Task: find the pressure at which the band gap of Cs2TiCl6 (Fm-3m) reached 2.51 eV, within 0.01 eV. Calculations were run with r2SCAN in GPAW 26.7.0. The runs were limited to 0, 2, 4 and 6 GPa. No other settings were possible.

The first run, at 0 GPa, gave 2.56 eV. The result of the first run, made at an end of the range of settings, was too high. That left only the settings on one side. 4 GPa was tried next and gave 2.48 eV.

Fitting a straight line to the last two runs gave about 2.5 GPa. The closest setting on hand, 2 GPa, was run next and gave 2.51 eV. That met the target within the tolerance. The search was closed after three runs.